Li2CuCl3 (P-3m1): adjusting pressure to reach a chosen minimum direct gap

Goal: find the pressure at which the minimum direct gap of Li2CuCl3 (P-3m1) reaches 3.701 eV, within 0.020 eV. We run r2SCAN calculations in VASP. Before these calculations, another method, PBEsol, relaxes the crystal structures. The setup allows runs at 0, 3, 6 and 9 GPa and at no other settings.

We start at 0 GPa and get 3.192 eV. The value from the first run, at an end of the range, is too low. The search therefore continues on the remaining side with 3 GPa, and the result is 3.549 eV.

The value moves toward the target but does not reach it, so we go further to 9 GPa: 3.768 eV. We fit a straight line to the last two runs, which hits the target near 7.2 GPa. The run at 6 GPa, closest to that, gives 3.713 eV. That lies close enough to 3.701 eV, and the search ends after four runs.

The following table collects the runs above in chronological order.

```
pressure (GPa)	minimum direct gap (eV)
0	3.192
3	3.549
9	3.768
6	3.713
```